Among 14 crystals of three elements, we look for one whose mean nearest-neighbour distance is 2.49 Å, to within 0.03 Å. Each candidate is calculated in turn with SevenNet-0, using SevenNet. Before any calculation, we have the mean atomic mass of each candidate, as listed below.

```
candidate  structure  mean atomic mass (u)
Zn2TeS            Cm                 72.60
ScInN2          C2/m                 46.95
K2CdH4        I4/mmm                 27.81
SiGeSn2         Imm2                 84.53
TaBiO4        I4_1/a                 75.65
Hf2TiN3       I4/mmm                 74.48
Ca4OF6      P4_2/nmc                 26.39
Zn3BN3        P4/mmm                 35.57
Zr2TiC3        P-3m1                 44.39
Li7InO4         C2/m                 18.95
LaAlO3           R-3                 42.78
ZnPt3S6         Cmmm                 84.30
TaNbCo6        P-6m2                 78.43
TiSn3S8         R-3m                 55.04
```

For crystals of three elements, previous results indicate that the mean atomic mass and the mean nearest-neighbour distance tend to rise together, those with a higher mean atomic mass mostly having a larger mean nearest-neighbour distance. We use this to pick candidates.

1. For SiGeSn2, the first candidate, the calculation gives a mean nearest-neighbour distance of 2.54 Å.
2. This is too high, so the next candidate should have a lower mean atomic mass: TaNbCo6, with a mean atomic mass of 78.43 u. It gives 2.48 Å.

This crystal satisfies the search, which ends here after two runs.